Tuning the mean nearest-neighbour distance of AgAu3 (Cu3Au type) by biaxial strain in the (001) plane

To find the biaxial strain in the (001) plane at which the mean nearest-neighbour distance of AgAu3 (Cu3Au type) comes to 2.8743 Å within 0.0005 Å, we ran PBEsol calculations in VASP. Only the settings 0, +0.5, +1 and +1.5 % were available for the runs.

The search began at 0 %. The result was 2.8779 Å.

After the first run at the end of the range gave too high a value, the only settings left were on one side of it. We ran +0.5 % next. The result was 2.8745 Å. This was close enough to 2.8743 Å, which ended the search after two runs.